### Picking a crystal with a set minimum optical phonon frequency from crystals of space group P-4m2 that contain arsenic

Which of these 13 crystals of space group P-4m2 that contain arsenic has a minimum optical phonon frequency of 37.7 cm⁻¹, give or take 4.0 cm⁻¹? One candidate at a time, PBEsol calculations in VASP answer that. Here is the bulk modulus for each candidate, taken from earlier calculations:

| candidate | bulk modulus (GPa) |
|---|---|
| AlGa3Sb2As2 | 59.1 |
| Al3InAs2N2 | 110.1 |
| Al2SbAs | 61.7 |
| In4Sb3As | 45.5 |
| In4AsP3 | 63.9 |
| Al2Ga2SbAs3 | 65.0 |
| Al3InSb2As2 | 58.2 |
| Ga3InAs4 | 63.4 |
| ZrTiCo2As2 | 173.0 |
| InBAs2 | 82.7 |
| Al4Bi3As | 48.1 |
| B2SbAs | 120.1 |
| ZnSnAs2 | 61.5 |

Going by earlier results for crystals of space group P-4m2 that contain arsenic, those with a higher bulk modulus mostly have a higher minimum optical phonon frequency. This guides which one to try.

For ZrTiCo2As2, the first candidate, the calculation gives 141.8 cm⁻¹. With the last result too high, Al2Ga2SbAs3 follows (bulk modulus 65.0 GPa, which is lower), and it gives 58.2 cm⁻¹. To bring the value down, In4Sb3As is next, as its bulk modulus is lower (45.5 GPa). The result is 36.1 cm⁻¹. This crystal matches 37.7 cm⁻¹ within tolerance, which ends the search.